This search asks which of 8 crystals of space group I422 has a band gap of 2.1 eV to within 0.1 eV. Candidates are calculated one by one with G0W0@PBE, using VASP. Structure relaxation had been done separately, with PBEsol. Below, each candidate is shown with its mean atomic mass, which is known beforehand.

| candidate | mean atomic mass (u) |
|---|---|
| SrCaO4 | 31.95 |
| Al2PbTe4 | 110.22 |
| SrMgO4 | 29.32 |
| BaAl2Te4 | 100.24 |
| KNaAl2Te4 | 78.31 |
| BaSrO4 | 48.16 |
| KNaGa2Te4 | 88.99 |
| NaLiIn2Te4 | 96.25 |

In earlier results for crystals of space group I422, a higher mean atomic mass usually came with a smaller band gap. The search makes use of this. We start with Al2PbTe4, which gives 1.1 eV. The result is below the target. Next is KNaGa2Te4, with a lower mean atomic mass of 88.99 u, which gives 1.1 eV. Too low, so we pick a lower mean atomic mass. For KNaAl2Te4, with 78.31 u, we get 2.4 eV. To sum up the search: to reach 2.1 eV, the wanted crystal would need a mean atomic mass somewhere between 78.31 u and 88.99 u. This follows from the rule we used and from the results we already have. Among the candidates not yet tried, none has a mean atomic mass in that range, so we end the search here. The best we reached was 2.4 eV, for KNaAl2Te4.